This section reports on a search for the strain along [010] under uniaxial stress at which Sc2S3 (C2/m) attains a uniaxial stress of −0.55 GPa, with a tolerance of 0.10 GPa. All runs use PBE in VASP 6.6.1. Only the settings -1, -0.5, +0.5 and +1 % are open to calculation in the present work.

The initial run was made at +0.5 % and produced 0.52 GPa.

It is established that more stretching needs more tensile stress. Given that the value so far is too high, the next setting to examine is −0.5 %, and its result is −0.53 GPa. The result is within the tolerance, so no further runs are required.